### Setting the minimum direct gap of ZrSiO4 (P6_3mc) through the biaxial strain in the (0001) plane

Runs with LAK in VASP are to find the biaxial strain in the (0001) plane at which the minimum direct gap of ZrSiO4 (P6_3mc) is 4.967 eV, within 0.003 eV. Before these runs, each structure was relaxed with PBEsol. Settings other than 0, +1, +2 and +3 % cannot be run.

At 0 % the result is 4.974 eV. With the first run at an end of the range and its value too high, only one direction is left. Running +1 % gives 4.966 eV. That meets the target of 4.967 eV within tolerance after two runs. Search complete.